Screen of sheets that contain tin by work function

For 15 sheets that contain tin, the question is which one has a work function of 5.105 eV, give or take 0.030 eV. The work function of each candidate is calculated in turn with PBEsol in VASP. Listed below is the mean nearest-neighbour distance of the candidates, as found in earlier calculations.

```
candidate,mean nearest-neighbour distance (Å)
GeSnTe2Se2,2.68
CrWSn2Te6,2.74
Hf2Sn2Se7S,2.62
TaSnSeS3,2.50
HfSnTe4,2.87
ReSnS4,2.42
VSnSeS3,2.39
Nb3SnSe5S3,2.52
HfSn2Te6,2.89
Nb2SnS6,2.49
SiSn2Te4Se2,2.68
Zr2Sn2Te3SeS4,2.65
TiSnS4,2.46
Ti2Sn2Se7S,2.53
Sn2Te3Se,2.76
```

For sheets that contain tin, earlier results suggest that the work function is mostly smaller where the mean nearest-neighbour distance is larger. Candidates are chosen with this in mind.

1. The first candidate is Nb3SnSe5S3, and its work function comes out as 5.192 eV.
2. The result exceeds the target. Moving to a larger mean nearest-neighbour distance, the next candidate is Ti2Sn2Se7S (2.53 Å), which gives 5.765 eV.
3. This does not fit the rule of thumb: the result for Ti2Sn2Se7S is further from the target, showing that mean nearest-neighbour distance alone does not settle it. The search continues. With the result too high, Sn2Te3Se follows, having a larger mean nearest-neighbour distance of 2.76 Å. It gives 5.091 eV.

For Sn2Te3Se, the result of 5.091 eV meets the target. In total, three runs were needed.